Selecting one of the crystals that contain tin by its density

Which of 8 crystals that contain tin has a density of 4.139 g/cm³, within 0.300 g/cm³? To answer this, I calculated the density of one candidate after another with PBEsol in GPAW.

For all candidates, the mean atomic mass is known beforehand. The values are listed below.

| candidate | structure | mean atomic mass (u) |
|---|---|---|
| SnC | Pnnm | 65 |
| SrCaSn2O6 | P4/mmm | 46 |
| SiSn | P6_3mc | 73 |
| Ge2SnSe3 | P3m1 | 83 |
| Hf2Ni2GeSn | P-4m2 | 111 |
| CuPd2Sn | P-6m2 | 99 |
| Li2SnCl6 | Fm-3m | 38 |
| Ni4Au5Sn3 | P3m1 | 131 |

For crystals that contain tin, earlier calculations show that the density mostly rises with the mean atomic mass: a higher mean atomic mass usually comes with a higher density. This guided my choice.

1. Starting with CuPd2Sn, I obtain 9.310 g/cm³.
2. The value is above the target. Moving to a lower mean atomic mass, I calculated SrCaSn2O6, whose mean atomic mass is 46 u, and found 5.829 g/cm³.
3. Since the result exceeds the target, the next candidate has a lower mean atomic mass. I took Li2SnCl6 (38 u) and obtained 2.553 g/cm³.

The closest value I obtained was 2.553 g/cm³, for Li2SnCl6. Taken together with the rule used to guide the search, the results so far place the mean atomic mass of the wanted crystal between 38 u and 46 u. Because none of the remaining untried candidates lies in that window, the search ends here without a match.